### Finding the biaxial strain in the (001) plane that gives KNiF3 (cubic perovskite) a chosen density

I looked for the biaxial strain in the (001) plane at which the density of KNiF3 (cubic perovskite) reaches 4.010 g/cm³, within 0.020 g/cm³, by calculating it with PBE in the unnamed code. Only -3, -1.5, 0, +1.5 and +3 % can be used as settings.

Starting at 0 %, I obtain 3.842 g/cm³. I found the value to be too low. As stretching a crystal usually lowers its density, the next setting to try was -1.5 %, and it gave 3.921 g/cm³.

A straight line through the last two runs reaches the target at about -3.2 %. The nearest available setting is -3 %, which gives 4.000 g/cm³. This falls within the tolerance, which ends the search after three runs.